Calculations with HSE06@PBE in GPAW 26.7.0 are carried out on 15 crystals of space group Cmm2, one at a time, to find one with a band gap of 2.76 eV, within 0.09 eV. The crystal structures used in these calculations had previously been relaxed with r2SCAN. The table below gives the known mean atomic mass of every candidate.

| candidate | mean atomic mass (u) |
|---|---|
| Mg2TaSb3O12 | 43.71 |
| Zn3CdTe2S2 | 78.48 |
| HfGeSn2O8 | 51.38 |
| Zn2BeCdTe2Se2 | 83.17 |
| MgZn2CdTe2Se2 | 85.08 |
| Hf2SiGeO8 | 48.81 |
| ZrGeSn2O8 | 44.11 |
| Mg2Sb3AsO12 | 37.82 |
| SiGeSn2O8 | 38.84 |
| Ta2MoO8 | 53.26 |
| Hf2TaIrO8 | 71.51 |
| Sr2Ca2As2O | 60.18 |
| Mg2BiSb3O12 | 45.27 |
| TaAu3Te2S2 | 136.40 |
| Hf2NbIrO8 | 64.17 |

In earlier results for crystals of space group Cmm2, those with a higher mean atomic mass have mostly shown a smaller band gap. The search makes use of this relation when selecting candidates.

1. Starting with MgZn2CdTe2Se2, the result obtained is 1.72 eV.
2. Since the result falls short of the target, the next candidate should have a lower mean atomic mass. Ta2MoO8, at 53.26 u, is selected and yields 2.95 eV.
3. From the last two results, a linear estimate indicates a mean atomic mass of approximately 58.18 u. The next candidate is therefore Sr2Ca2As2O (60.18 u), with the result 2.06 eV.

The search ends without a match. Based on the results so far and the rule that guided the search, the wanted crystal should have a mean atomic mass between 53.26 u and 60.18 u, but none of the remaining candidates falls in that interval. After three runs, the closest result was that of Ta2MoO8, at 2.95 eV.